To find the pressure that brings the mean nearest-neighbour distance of AlP (wurtzite) to 2.352 Å (within 0.001 Å), I ran a series of r2SCAN+D3(BJ) calculations in the unnamed plane-wave code. Runs are only possible at 0, 0.5, 1 and 1.5 GPa, so I'll stick to those.

I started at 0 GPa and got 2.360 Å. So far the value is too high. We know that pressure usually brings the atoms closer together, so the next setting I tried was 1 GPa. It gave 2.352 Å. That meets the target within the tolerance, after two runs.